This section seeks the biaxial strain in the (111) plane that brings the in-plane stress of CdTe (zinc blende) to 0.7 GPa, within 0.1 GPa. The calculations are done with WC in GPAW. Within this work, runs are possible at -2, -1, +1 and +2 % and at no other settings.

First, -2 % is tried, giving -1.5 GPa. It is known that more stretching needs more tensile stress. With the present value too low, the next run therefore uses +1 %, which yields 0.7 GPa. With this value inside the tolerance, the search is complete after two runs.